The target was a volume per atom of 12.657 Å³, within 0.010 Å³, for YSc2N3 (C2/m), to be reached by choosing the strain along [010] under uniaxial stress. The calculations were done with PET-OMat-S in UPET. No runs were possible at settings other than -1.5, -0.75, 0, +0.75 and +1.5 %.

The first calculation was done at 0 % and gave 12.600 Å³. The last value was too low. The next setting, +1.5 %, was taken from the side indicated by the fact that stretching a crystal usually gives it more volume, and the run gave 12.715 Å³. The straight line through the two latest points met the target at about +0.74 %. At +0.75 %, the nearest available setting, the result was 12.657 Å³. The result matched the target of 12.657 Å³ within the tolerance, and no further runs were made.